Searching among crystals of space group I-4 for a crystal with a chosen minimum direct gap

Target for this search: a minimum direct gap of 2.4 eV, within 0.1 eV, among 13 crystals of space group I-4. Candidates are calculated in turn with r2SCAN in GPAW. Earlier calculations already provide volume per atom for all candidates, summarised in this table.

```
candidate   volume per atom (Å³)
Ga2CuAuSe4                  23.3
In2CdS4                     26.0
Ga4InAs5                    23.9
KLaZrHfO6                   13.7
Al5AsP4                     21.0
CaGa2Se4                    26.8
NaLaZrHfO6                  13.4
BAsO4                       11.4
GeSnO4                      18.7
ZrSnSe4                     32.6
Al2CdS4                     22.7
Li2AlInTe4                  31.8
Zn2SiSnAs4                  23.3
```

Guiding the choice is a rule from earlier results for crystals of space group I-4: as volume per atom rises, minimum direct gap mostly falls. The search begins with Ga4InAs5, which gives 0.7 eV. The value lies below the target. A candidate with a smaller volume per atom is needed. GeSnO4, at 18.7 Å³, gives 3.7 eV. From the last two results, a straight line points to a volume per atom of about 21.0 Å³. Closest to that is Al5AsP4, with 21.0 Å³, which gives 2.3 eV. This crystal is the one that was looked for, and the search ends here.